The question here is which pressure gives NbMoN2 (P-6m2) a density of 8.72 g/cm³, to within 0.01 g/cm³. Calculations with MACE-MPA-0, run in MACE 0.3.16, are used to answer it. We can perform runs at 0, 2.5, 5, 7.5 and 10 GPa, but at no other settings.

Run 1 is made at 0 GPa. It gives 8.62 g/cm³. The present result is too low, and pressure raises the density. This points to 2.5 GPa as the next setting. There the value comes out at 8.67 g/cm³.

A linear estimate from the last two points puts the target near 5.0 GPa, so the run is made at 5 GPa, the closest setting available, and gives 8.72 g/cm³. This value satisfies the tolerance, so the protocol stops at this point.